# Search over the biaxial strain in the (001) plane for a desired in-plane stress of Ge3P2N2 (Pm)

We want to find the biaxial strain in the (001) plane at which Ge3P2N2 (Pm) has an in-plane stress of 1.50 GPa, allowing a tolerance of 0.20 GPa. The calculations use SevenNet-0 in SevenNet. The calculations are restricted to the following settings: -2, -1, +1 and +2 %.

At −2 %, the starting point, the result is −1.66 GPa.

With the value too low, the choice of the next setting follows from the fact that more stretching needs more tensile stress. Accordingly, −1 % is tried next, and it yields −0.85 GPa.

From a straight line through the latest two values, the target falls at roughly +1.9 %. Running the nearest setting, +2 %, gives 1.54 GPa.

Since this matches the target of 1.50 GPa within the tolerance, no further runs are needed.